Biaxial strain in the (001) plane needed for a chosen density in NbMoCN (C2)

We look for the biaxial strain in the (001) plane at which NbMoCN (C2) has a density of 8.390 g/cm³. A deviation of up to 0.020 g/cm³ is accepted. Each run is an rSCAN calculation with VASP. Only the settings -3, -2, -1 and 0 % are available for runs.

Starting point: -3 %. This gives 8.747 g/cm³. The search stands at a value that is too high. It is known that stretching a crystal usually lowers its density. Following that, the next setting is -1 %. It gives 8.519 g/cm³.

A straight line through the last two runs reaches the target at about +0.1 %. The nearest available setting is 0 %, which gives 8.404 g/cm³. This value is close enough to the target of 8.390 g/cm³. The search took three runs.